We search for the pressure that brings the band gap of MgSn3O4 (P4mm) to 1.55 eV. The tolerance is 0.02 eV. All runs use HSE06 in VASP. These calculations start from structures already relaxed with r2SCAN+D3(BJ). Calculations can be done for 0, 0.5, 1 and 2 GPa and for no other setting.

The first run, at 1 GPa, gives 1.30 eV.

This lies below the target. A second run at 2 GPa should show which way to go. It yields 1.11 eV.

A straight line through the two latest points suggests -0.32 GPa. Running at 0 GPa, as close as the settings allow, gives 1.54 eV.

The tolerance is met, so the search ends. It took three runs in total.

The runs appear below in the order in which they were carried out.

| pressure (GPa) | band gap (eV) |
|---|---|
| 1 | 1.30 |
| 2 | 1.11 |
| 0 | 1.54 |